Which of 13 crystals of space group P4/mmm that contain oxygen has a Young's modulus of 227 GPa, within 7 GPa? We calculate the Young's modulus one candidate at a time with MACE-MPA-0 in MACE 0.3.16. For each candidate, the formation energy is known from earlier calculations and appears below.

```
candidate,formation energy (eV/atom)
Sr2SnPbO6,-2.0430
KYHf2O6,-3.3337
HfNbO4,-3.0389
Ca2CuSbO4,-1.8320
BaSn2PbO6,-1.9164
Ca2LiInO4,-2.1196
Ba2HfNbO6,-3.2044
Ca2ScAuO4,-2.2650
LuYAl2O6,-3.3217
LiLaSn2O6,-2.1886
CaEuTi2O6,-3.2599
Ba2TaNbO6,-2.9626
Ba2ScBiO6,-2.5066
```

Earlier results give us a hint for crystals of space group P4/mmm that contain oxygen. Those whose formation energy is higher mostly have a Young's modulus that is lower, so we pick candidates with that in mind.

The search begins with Ca2LiInO4, which gives 84 GPa. That is too low, so the next candidate should have a lower formation energy: LuYAl2O6, with −3.3217 eV/atom. It gives 332 GPa. A linear estimate from the last two results points to a formation energy near −2.8127 eV/atom. Among those left, Ba2TaNbO6 is closest with −2.9626 eV/atom, and its result is 194 GPa. From a straight line through the last two points, the target should sit at a formation energy of about −3.0485 eV/atom. HfNbO4, at −3.0389 eV/atom, is the closest one left and gives 250 GPa. After four runs, the search ends without a match. Judging by the results so far and the rule that guided the search, the crystal we want should have a formation energy between −3.0389 eV/atom and −2.9626 eV/atom, but none of the untried candidates falls in that range. The closest result came from HfNbO4, at 250 GPa.